The aim is to find, among 12 crystals with the cubic perovskite structure, one with a transverse speed of sound of 1.6 km/s, within 0.1 km/s. Candidates are calculated one after the other with LAK in VASP. Previous calculations provide the following mean nearest-neighbour distance for the candidates.

```
candidate  mean nearest-neighbour distance (Å)
ZrSnO3                                  2.2684
SnPbO3                                  2.2188
KPbCl3                                  3.0836
HfPbO3                                  2.2450
SrHfS3                                  2.6986
SrZrO3                                  2.2607
BaSnO3                                  2.2557
SrTiO3                                  2.1347
SrPbO3                                  2.3155
SrHfSe3                                 2.8338
KHgCl3                                  2.8853
KTaO3                                   2.1726
```

For crystals with the cubic perovskite structure, earlier results link a larger mean nearest-neighbour distance to a lower transverse speed of sound in most cases. Candidates are chosen with this in mind.

First, SrPbO3 is calculated. Result: 3.0 km/s. The value is too high. The candidate SrHfSe3 has a larger mean nearest-neighbour distance, 2.8338 Å, and its result is 2.3 km/s. This is too high, so the next candidate has a larger mean nearest-neighbour distance: KPbCl3, with 3.0836 Å. It gives 1.6 km/s. The search ends with this crystal.